We have been working through 13 crystals that contain aluminium to find one with an effective electron mass of 0.048 mₑ, within 0.010 mₑ, by calculating the effective electron mass of each candidate in turn with PBEsol in GPAW 26.7.0. The minimum direct gap of each candidate is known from earlier calculations and is listed in the table below.

```
candidate                  minimum direct gap (eV)
Al4As3P (P-43m)                               1.23
AlGaAg2Te4 (Pc)                               0.56
Al4SbAs2P (I-42m)                             1.09
AlIn2As2P (P3m1)                              0.49
Al2InAs3 (Imm2)                               1.04
Al2Se3 (Cc)                                   1.83
AlCdPS (R3m)                                  1.78
ScAl2InO6 (R3)                                3.49
Al2Ga2GeO8 (C2/m)                             2.93
AlBiO3 (cubic perovskite)                     1.86
Al4Cu4Se7S (Imm2)                             0.71
Y5AlN6 (P31m)                                 1.59
AlGa3Sb4 (P-43m)                              0.34
```

Since earlier work on crystals that contain aluminium found that a larger minimum direct gap usually accompanies a larger effective electron mass, the candidates were chosen with this in mind. A first calculation, for AlBiO3, yielded an effective electron mass of 0.187 mₑ. Since the value lay above the target, the next candidate was Al4SbAs2P, which has a smaller minimum direct gap of 1.09 eV, and its calculation returned 0.227 mₑ. With Al4SbAs2P, the result moved away from the target instead of toward it, a reminder that the minimum direct gap does not decide everything. The search continued. With the value above the target, we moved to AlGa3Sb4, whose minimum direct gap of 0.34 eV is smaller, and found 0.024 mₑ. Drawing a straight line through the two most recent results points to a minimum direct gap of roughly 0.43 eV. Among the candidates left, AlIn2As2P lies closest, at 0.49 eV, and its calculation returned 0.043 mₑ. With this result the sought crystal had been found, and no further candidates were examined.